# Al2O3 (R-3c): electron affinity against thickness of a film with (0001) faces

For Al2O3 (R-3c), the electron affinity depends on the thickness of a film with (0001) faces. This search finds the thickness of a film with (0001) faces that gives an electron affinity of 1.52 eV, within 0.01 eV. The calculations are done with revPBE+D3(BJ) in CP2K 2026.2. PBEsol was used for an earlier relaxation of the crystal structures. Only the settings 6.5, 8.7, 10.8 and 13 Å are available for runs.

A first calculation is made at 8.7 Å. It returns 1.63 eV. The result lies above the target. The direction of change is not yet known. The next run, at 6.5 Å, gives 1.82 eV. The change moved the value away from the target. The next run therefore goes the other way, to 10.8 Å. It gives 1.56 eV. The last step fell short. The search continues past it, at 13 Å. The calculation gives 1.53 eV. The target of 1.52 eV is reached within the tolerance. The search stops after four runs.